Which strain along [100] under uniaxial stress gives ZrTi4N5 (I4/m) a volume per atom of 10.102 Å³, to within 0.010 Å³? Runs with PBE in VASP settle the question. You can run the calculation only at -2.4, -1.2, 0, +1.2 and +2.4 %.

The search begins at +2.4 %, which gives 10.317 Å³.

So far the result is too high. We know that stretching a crystal usually gives it more volume. This tells us which side to search, and the next run uses +1.2 %, which gives 10.243 Å³.

The last two runs, joined by a straight line, suggest about -1.1 %. The closest available choice is -1.2 %, and it yields 10.097 Å³.

With this result the search is complete.